The aim is to identify which of 10 crystals that contain oxygen has a band gap of 1.62 eV within 0.20 eV. Candidates are calculated one after another with PBEsol in GPAW 26.7.0.

The candidates are listed below together with their mean atomic mass, which is known beforehand.

| candidate | mean atomic mass (u) |
|---|---|
| La8Se3N4O3 (Pm) | 80.68 |
| SiO2 (Pnma) | 20.03 |
| Sr2HfMnO6 (P4/mmm) | 50.47 |
| Hf2TiO6 (Immm) | 55.65 |
| Tl3Cu5O4 (C2) | 82.91 |
| HfTiO4 (P4/nbm) | 48.39 |
| TaSO (Pmn2_1) | 76.34 |
| VSn2SbO6 (Pmm2) | 50.61 |
| Sr2TiO4 (I4/mmm) | 41.01 |
| ScAl3O6 (R3) | 22.19 |

In earlier results for crystals that contain oxygen, the band gap is mostly smaller when the mean atomic mass is higher. The selection of candidates is based on this.

1. As the first candidate, HfTiO4 is calculated, and its band gap comes out as 2.99 eV.
2. This result is above the target, so a crystal with a higher mean atomic mass is taken next: Hf2TiO6, whose mean atomic mass is 55.65 u. It gives 1.70 eV.

With this result inside the tolerance, the crystal is identified as the one sought, after two runs.